## Search for a given mean nearest-neighbour distance among crystals of three elements

The search looked for a mean nearest-neighbour distance of 2.64 Å, within 0.03 Å, among 15 crystals of three elements. Each candidate was calculated in turn in UPET 0.3.1 at the PET-OMat-S level.

The mean atomic mass was already known for each candidate and is listed below.

| candidate | structure | mean atomic mass (u) |
|---|---|---|
| Fe2CoRh | Heusler | 68 |
| Fe7NiB4 | Amm2 | 41 |
| Co2NiPd | Pmm2 | 71 |
| MoBiN3 | P4mm | 69 |
| Co3AlB | Pm-3m | 43 |
| NbV3O8 | P2/m | 31 |
| MgSiO3 | P2_1/c | 20 |
| Co4Ni3W | P-4m2 | 74 |
| Co2NiS4 | C2/m | 44 |
| Ca3Nb2O8 | C2/m | 33 |
| Ga3As2P | P3m1 | 65 |
| ZnHg2Se3 | C2 | 117 |
| Y2ZnHg | Heusler | 111 |
| Nb6AlIr | Pm-3 | 97 |
| HfFeO3 | R-3 | 56 |

The search was guided by a trend seen earlier for crystals of three elements: where the mean atomic mass was higher, the mean nearest-neighbour distance was mostly larger as well. The search began with Co2NiPd, which gave 2.51 Å. The result was too low, so a crystal with a higher mean atomic mass was taken next: Co4Ni3W, whose mean atomic mass is 74 u. It gave 2.50 Å. The result for Co4Ni3W moved away from the target, against the rule of thumb, so the mean atomic mass was not all that counted. Since the value fell short of the target, the next candidate was Y2ZnHg, with a higher mean atomic mass of 111 u. Its result was 3.17 Å. The result was too high, so a crystal with a lower mean atomic mass was taken next: Nb6AlIr, whose mean atomic mass is 97 u. It gave 2.65 Å. As this crystal met the target of 2.64 Å, it was taken as the result of the search.